The aim is to find, among 13 crystals of three elements, one whose effective hole mass comes to 0.58 mₑ, within 0.06 mₑ. I ran r2SCAN in VASP for one candidate at a time.

For reference, this table shows the band gap of each candidate from earlier calculations.

```
candidate  structure  band gap (eV)
Sr3AlAs3        Cmce           1.31
Ge2Bi2O7       Fd-3m           2.86
Na3AsSe3         R3c           1.99
SrCa2P2        P-3m1           1.98
SrHfO3        P4/mbm           4.28
HfCdN2      I4_1/amd           1.02
LaHS          P4/nmm           0.41
AlGa3O6           R3           4.14
CaMg3Se4       Pm-3m           2.13
Ca3SnSe4        Pmmm           1.37
MgPbP2         I-42d           0.75
Y12SiO20         I23           3.47
ZnPbS2           R3m           1.21
```

Earlier results show that, among crystals of three elements, a larger band gap mostly goes with a larger effective hole mass. This guided which candidate I tried next.

The first candidate was LaHS. Its effective hole mass came out as 0.51 mₑ. That is too low, so I moved to a crystal with a larger band gap: HfCdN2, at 1.02 eV. It gave 0.59 mₑ. This crystal is the one I was looking for, so the search ends here.